We look for the biaxial strain in the (111) plane that gives PbTe (rock salt) a band gap of 0.37 eV, within 0.01 eV, using PBE calculations in Elk 10.4.9. Structures were not relaxed with the method used here but earlier, with LDA. You may choose from 0, +0.8, +1.6 and +2.4 %, and no other settings are possible.

The search begins at 0 %, which gives 0.66 eV. Since the starting setting was an extreme one and its result came out too high, the search can only move in one direction. Trying +1.6 % gives 0.46 eV.

Next, a linear estimate from the last two runs gives about +2.32 %, so the run is made at +2.4 %. It gives 0.37 eV. Since this is within the tolerance, no further runs are needed. In total the search took three runs.